Calculations with PBEsol in SIESTA 5.4.2 are used to find the thickness of a film with (001) faces at which TiN (rock salt) attains a work function of 2.65 eV, to within 0.02 eV. Runs can be carried out at 4.2, 8.4, 12.6 and 16.8 Å, and at no other setting.

Starting at 16.8 Å, the calculation returns 2.83 eV. The value from the first run, made at the end of the available range, is too high. The search accordingly moves to the settings that remain on one side, beginning with 8.4 Å, which gives 2.66 eV. The result therefore matches the target of 2.65 eV within the tolerance, and no further runs are needed.